# Screening crystals of space group R-3m for a target elastic constant C33

We search 11 crystals of space group R-3m for an elastic constant C33 of 55.56 GPa, within 5.00 GPa. One candidate is calculated at a time, with PBEsol in VASP. The following table gives the known volume per atom of the candidates. All values are from earlier calculations.

\begin{tabular}{lr}
\hline
candidate & volume per atom (Å³) \\
\hline
NaYSe2 & 24.9 \\
Sn2SeO3 & 17.0 \\
K4BrCl3 & 31.6 \\
BaCaF4 & 16.5 \\
K4HgP2 & 34.9 \\
PbSnS2 & 24.7 \\
CaPbSe2 & 27.1 \\
NaAsSe2 & 22.7 \\
LiYTe2 & 27.5 \\
CdPbSe2 & 25.3 \\
NiCu & 10.8 \\
\hline
\end{tabular}

In earlier results for crystals of space group R-3m, the volume per atom and the elastic constant C33 mostly move in opposite directions. A larger volume per atom points to a lower elastic constant C33. This guides the search.

First we calculate NiCu. The elastic constant C33 is 359.15 GPa. This is too high. So a crystal with a larger volume per atom is next: K4HgP2, with 34.9 Å³. It gives 44.43 GPa. By a straight line through the last two points, the target lies at a volume per atom near 34.0 Å³. We pick K4BrCl3, with 31.6 Å³. It gives 25.64 GPa. The result for K4BrCl3 does not follow the rule of thumb. So volume per atom does not explain everything. The search continues. A smaller volume per atom should raise the result, so LiYTe2 (27.5 Å³) is calculated next, giving 56.96 GPa. This crystal meets the target of 55.56 GPa. The search ends here.